The search covers 12 crystals that contain silicon, looking for one with a formation energy of −1.59 eV/atom, within 0.08 eV/atom. Each candidate is calculated separately with PBE+D3(BJ) in Quantum ESPRESSO.

Earlier calculations supply one number per candidate, the volume per atom:

| candidate | structure | volume per atom (Å³) |
|---|---|---|
| SiSnC2 | I-42d | 12.9 |
| CdSi2PbO7 | C2 | 12.8 |
| CuSiO3 | Pmma | 11.5 |
| Al6SiGe | P-6m2 | 15.9 |
| Si3GeO8 | Cmmm | 8.3 |
| SiPbCl6 | P312 | 29.8 |
| Si2CO2 | I-4m2 | 10.7 |
| SiPbP2 | P3m1 | 25.4 |
| CaSi2Ge2 | P-3m1 | 20.6 |
| MgIn2SiO6 | P-6m2 | 11.5 |
| SiGeAs2Cl2 | C2 | 29.3 |
| SiGeSn2 | Pmm2 | 28.0 |

The search is guided by earlier results for crystals that contain silicon, in which a larger volume per atom usually came with a higher formation energy. The search starts with SiGeAs2Cl2, whose formation energy turns out to be −0.15 eV/atom. The value is above the target, so the next choice is Al6SiGe, with a smaller volume per atom of 15.9 Å³, and it gives 0.10 eV/atom. The value for Al6SiGe moves the wrong way, showing that more than volume per atom matters. The search carries on. Since the result is too high, the search turns to Si3GeO8, whose volume per atom is smaller at 8.3 Å³. Its result is −2.45 eV/atom. A straight-line estimate from the last two runs calls for a volume per atom of around 10.9 Å³. Next comes Si2CO2, the nearest remaining candidate at 10.7 Å³, which gives −1.58 eV/atom. That is close enough to the target to end the search, after four runs, with this crystal.